**FePt (P4/mmm): adjusting pressure to reach a wanted lattice parameter a**

The question is at which pressure the lattice parameter a of FePt (P4/mmm) reaches 2.6566 Å, to within 0.0040 Å. We answer it by calculation with PBE in VASP 6.6.1. We should keep in mind that runs can only be made at the following settings: 0, 5, 10 and 20 GPa.

We begin at 0 GPa and obtain 2.7257 Å.

The value so far is too high. Since pressure usually shortens the lattice parameters, the next setting should lie on the side this indicates, and so we take 10 GPa, which gives 2.6868 Å.

A straight line through the last two runs reaches the target at about 17.8 GPa. The nearest available setting is 20 GPa, and it gives 2.6547 Å.

That meets the tolerance, and we can stop after three runs.